## A crystal of specified bulk modulus from crystals of two elements

PBEsol calculations in VASP 6.6.1, one candidate at a time, seek a bulk modulus of 204 GPa (within 10 GPa) among 10 crystals of two elements. The volume per atom of each candidate is known from earlier calculations:

| candidate | volume per atom (Å³) |
|---|---|
| LuPd (CsCl type) | 19.52 |
| Si3C (Cmcm) | 14.68 |
| TaB2 (P6/mmm) | 9.05 |
| Pd2Si (Pnma) | 13.97 |
| CaSn (Cmcm) | 29.36 |
| CuBi2 (I4/mcm) | 23.32 |
| SiC3 (Imm2) | 8.05 |
| Na3Bi (Fm-3m) | 27.33 |
| Al5Ni (I4/mcm) | 15.48 |
| Cu2As (P4/nmm) | 13.72 |

Earlier results for crystals of two elements show that a larger volume per atom mostly goes with a lower bulk modulus. This guides the choice among the candidates. The search starts with Al5Ni, whose bulk modulus comes out as 102 GPa. Too low. Next is SiC3, whose volume per atom is smaller at 8.05 Å³, giving 287 GPa. The last two results, joined by a straight line, reach the target at a volume per atom of about 11.38 Å³. Of the remaining crystals, TaB2 with 9.05 Å³ is closest. It gives 320 GPa. The result for TaB2 goes the wrong way, showing that volume per atom is not all that counts. The search continues. To bring the value down, Pd2Si with a larger volume per atom (13.97 Å³) is calculated next: 199 GPa. This crystal meets the target 204 GPa within the tolerance and ends the search after four runs.